My question here is simple: what biaxial strain in the (0001) plane brings the mean nearest-neighbour distance of TiSiC2 (R3m) to 1.9368 Å, give or take 0.0010 Å? To find out, I ran PBEsol calculations in VASP. I could only run the calculations at -1.5, -0.75, 0, +0.75 and +1.5 %, so the answer has to come from those settings.

The first calculation, at 0 %, comes out at 1.9279 Å. So far the value was too low. It is well established that stretching a crystal usually moves its atoms apart, so the next setting to try was +0.75 %, and it gave 1.9325 Å.

A straight line through the last two runs reaches the target at about +1.45 %. The nearest setting available is +1.5 %, and it gives 1.9372 Å. That is close enough to the target of 1.9368 Å, so the search ends after three runs.

The following table collects each of the runs mentioned so far, from first to last.

```
strain (%)	mean nearest-neighbour distance (Å)
0	1.9279
0.75	1.9325
1.5	1.9372
```